## Search over share of Si replaced by Al for a given maximum atomic spin moment of CuSiO3 (Pmma)

The question addressed here is at which share of Si replaced by Al the maximum atomic spin moment of CuSiO3 (Pmma) comes to 0.592 μB, allowing a deviation of 0.020 μB. Calculations with r2SCAN+rVV10, run in VASP, are used to answer it. Calculations in this data set can be run only at 0, 8.33, 12.5 and 25 %, and no intermediate settings are available.

The first run, at 12.5 %, gives 0.667 μB. The value is above the target. Since one run alone does not tell in which direction to go, a second one follows at 0 %, giving 0.695 μB. Since the previous step led away from the target, the setting is changed the other way, to 25 %, where the value is 0.547 μB. No setting met the tolerance. 12.5 % and 25 % are neighbouring settings whose results lie on either side of the target of 0.592 μB, but neither comes close enough. The closer of the two is 25 %, with 0.547 μB, and a straight line between the two results reaches the target at about 20.3 %.